Among 10 crystals of three elements, a crystal is sought whose minimum direct gap is 2.49 eV, within 0.09 eV. Each candidate is calculated in turn with r2SCAN, using VASP. Values of mean nearest-neighbour distance from prior calculations are available for all candidates:

```json
[
  {"candidate": "Al5AsP4", "structure": "Cm", "mean nearest-neighbour distance (Å)": 2.3762},
  {"candidate": "AlWO4", "structure": "C2/m", "mean nearest-neighbour distance (Å)": 1.8967},
  {"candidate": "HfZnN2", "structure": "I4_1/amd", "mean nearest-neighbour distance (Å)": 2.1793},
  {"candidate": "ScInO3", "structure": "R3m", "mean nearest-neighbour distance (Å)": 2.0880},
  {"candidate": "KSbS2", "structure": "R-3m", "mean nearest-neighbour distance (Å)": 2.8851},
  {"candidate": "HfTiSe4", "structure": "P-4m2", "mean nearest-neighbour distance (Å)": 2.6029},
  {"candidate": "K5AgTe3", "structure": "P-62m", "mean nearest-neighbour distance (Å)": 3.1571},
  {"candidate": "YNbO4", "structure": "P-4m2", "mean nearest-neighbour distance (Å)": 2.0932},
  {"candidate": "RbAlO2", "structure": "Fd-3m", "mean nearest-neighbour distance (Å)": 2.1345},
  {"candidate": "Pb8Se5S3", "structure": "C2/m", "mean nearest-neighbour distance (Å)": 3.0257}
]
```

For crystals of three elements, previous results indicate that the minimum direct gap is mostly smaller where the mean nearest-neighbour distance is larger. Candidates are chosen accordingly.

The calculation for Pb8Se5S3, the first candidate, gives a minimum direct gap of 0.66 eV. Since the result is too low, Al5AsP4 is chosen next for its smaller mean nearest-neighbour distance of 2.3762 Å. The result is 2.15 eV. From a straight line through the last two points, a mean nearest-neighbour distance of about 2.2280 Å is expected to meet the target. HfZnN2 comes closest at 2.1793 Å and gives 2.25 eV. The result falls short of the target, so the search turns to a smaller mean nearest-neighbour distance. With YNbO4, whose mean nearest-neighbour distance is 2.0932 Å, the value is 2.50 eV. With the target at 2.49 eV, this result is close enough, and the search concludes with this crystal.